Which pressure gives LiCoO2 (R-3m) a minimum optical phonon frequency of 332.04 cm⁻¹? We accept any result within 4.00 cm⁻¹. To find out, we run PBEsol calculations in VASP. Only the following settings can be chosen for a run: 0, 5, 10 and 15 GPa.

The first run is at 10 GPa. It gives 306.04 cm⁻¹.

The value falls short of the target. To learn which way to go, we need another point. At 15 GPa we obtain 331.20 cm⁻¹.

This is within the tolerance. So the search stops here.